### Searching among crystals that contain chlorine for a crystal with a chosen mean nearest-neighbour distance

The aim is to find which of 14 crystals that contain chlorine has a mean nearest-neighbour distance of 2.740 Å, within 0.040 Å, calculating one candidate at a time with PBE in Quantum ESPRESSO. Known values of mean atomic mass for the candidates are collected below.

<table>
<tr><th>candidate</th><th>structure</th><th>mean atomic mass (u)</th></tr>
<tr><td>Cs2BrCl</td><td>C2/m</td><td>95.29</td></tr>
<tr><td>Cs3ClO</td><td>P6_3/mmc</td><td>90.04</td></tr>
<tr><td>LiPtClO6</td><td>P312</td><td>37.05</td></tr>
<tr><td>K5ICl4</td><td>P4/mmm</td><td>46.42</td></tr>
<tr><td>Cs2NaInCl6</td><td>Fm-3m</td><td>61.63</td></tr>
<tr><td>Sc2PBr2Cl</td><td>Pmmm</td><td>52.69</td></tr>
<tr><td>CsSrBrCl2</td><td>P4/mmm</td><td>74.27</td></tr>
<tr><td>CsSrCl3</td><td>Cmcm</td><td>65.38</td></tr>
<tr><td>SrCaBr3Cl</td><td>R3m</td><td>67.14</td></tr>
<tr><td>Sr2Cl2O</td><td>Cmmm</td><td>52.43</td></tr>
<tr><td>Cs2LaAgCl6</td><td>Fm-3m</td><td>72.53</td></tr>
<tr><td>Rb3BrCl2</td><td>P-6m2</td><td>67.87</td></tr>
<tr><td>CuCl2</td><td>P2_1/c</td><td>44.82</td></tr>
<tr><td>Na2HCl</td><td>P4/mmm</td><td>20.61</td></tr>
</table>

In earlier results for crystals that contain chlorine, mean atomic mass and mean nearest-neighbour distance mostly rise together: a higher mean atomic mass goes with a larger mean nearest-neighbour distance. This guides the choice.

1. A first calculation on K5ICl4 yields 3.244 Å.
2. Since the result is above the target, Na2HCl is chosen next for its lower mean atomic mass of 20.61 u. Its result is 2.716 Å.

The search is complete after two runs, since this crystal meets the target.